Goal: an ionisation energy of 4.73 eV, to within 0.08 eV. The candidates are 11 films that contain selenium. r2SCAN calculations in VASP 6.6.1 are run for one at a time.

The mean nearest-neighbour distance of every candidate is known from earlier calculations. Here they are.

```
candidate           crystal structure    film  mean nearest-neighbour distance (Å)
Pb2SeS(100)                    Pmn2_1   6.4 Å                               2.6994
Pb2TeSe(110)                     P4mm  12.7 Å                               2.9238
ThSeO(100)                     P4/nmm   8.0 Å                               2.5324
Cd2SeS(100)                    Pmn2_1   6.4 Å                               2.5235
SnPb4Se3S2(11-20)                R-3m   6.4 Å                               2.7417
Mg3SnPb2Se6(010)                 C2/m  18.5 Å                               2.7435
MgSe(110)                 zinc blende   8.4 Å                               2.5107
CdHgSeS(11-20)                   P3m1   6.4 Å                               2.5115
Cd2TeSe(11-20)                   P3m1   6.7 Å                               2.6581
Ge3Sn2Te4Se(11-20)                R3m   6.4 Å                               2.6877
MgCd2Te2Se(11-20)                P3m1   8.9 Å                               2.6741
```

The choice is guided by earlier results. In films that contain selenium, a larger mean nearest-neighbour distance mostly comes with a lower ionisation energy. Candidate one is SnPb4Se3S2(11-20). Its calculated ionisation energy is 4.14 eV. The value is below the target. Next is Cd2TeSe(11-20), with a smaller mean nearest-neighbour distance of 2.6581 Å. It gives 5.85 eV. Next comes a linear estimate: a mean nearest-neighbour distance of about 2.7129 Å. That points to Pb2SeS(100), whose mean nearest-neighbour distance is 2.6994 Å. It gives 4.70 eV. That is close enough to 4.73 eV. The search ends after three runs.